Task: among 11 crystals of space group R3m that contain phosphorus, find one with an effective electron mass of 0.322 mₑ, within 0.010 mₑ. The effective electron mass is calculated one candidate at a time with PBE in SIESTA 5.4.2. For each candidate, earlier calculations have already given the band gap:

\begin{tabular}{lr}
\hline
candidate & band gap (eV) \\
\hline
Al2Ga5As5P2 & 0.65 \\
Al8AsP7 & 1.25 \\
Al5As2P3 & 1.41 \\
BaSrPI & 1.81 \\
Al2GaIn4P7 & 0.76 \\
Ga5As2P3 & 0.83 \\
YAlAsP & 1.23 \\
Ga5In2P7 & 0.80 \\
Al3InSb2P2 & 0.39 \\
Al5Sb2As2P & 0.55 \\
Al3Ga4As4P3 & 1.01 \\
\hline
\end{tabular}

Earlier results for crystals of space group R3m that contain phosphorus show that a larger band gap mostly goes with a larger effective electron mass. This guides the choice. Starting with Al5Sb2As2P gives 0.118 mₑ. The last result is below the target, so the search moves to a larger band gap. Al3Ga4As4P3, with 1.01 eV, gives 0.096 mₑ. Against the tendency, Al3Ga4As4P3 landed further from the target. Clearly band gap alone does not decide. To bring the value up, the next candidate has a larger band gap: BaSrPI (1.81 eV). It returns 0.512 mₑ. A straight line through the last two results puts the target at a band gap of about 1.44 eV. Closest among those left is Al5As2P3 (1.41 eV), which gives 0.330 mₑ. Done in four runs: this crystal is the one that was looked for.